To find a crystal with a minimum direct gap of 1.87 eV within 0.04 eV among 9 crystals of space group P-62m, candidates are calculated one after another with r2SCAN in GPAW.

Each candidate comes with a known mean atomic mass, listed here.

| candidate | mean atomic mass (u) |
|---|---|
| K5NaS3 | 35 |
| NaS | 28 |
| K5NaSe3 | 51 |
| Y3CF5 | 42 |
| K5CuS3 | 39 |
| Zn5TeC2 | 60 |
| K5NaTe3 | 67 |
| Cs5NaSe3 | 103 |
| K5AgSe3 | 60 |

Within crystals of space group P-62m, those with a higher mean atomic mass have mostly shown a smaller minimum direct gap in earlier results, and the selection follows this rule. The search opens with Y3CF5, at 1.65 eV. The next candidate, NaS, has a lower mean atomic mass of 28 u, chosen because the last result was too low. Its result is 2.04 eV. Joining the last two points by a straight line gives about 34 u as the mean atomic mass for the target. Among those left, K5NaS3 at 35 u is nearest, with a result of 1.89 eV. This crystal meets the target of 1.87 eV, so the search ends after three runs.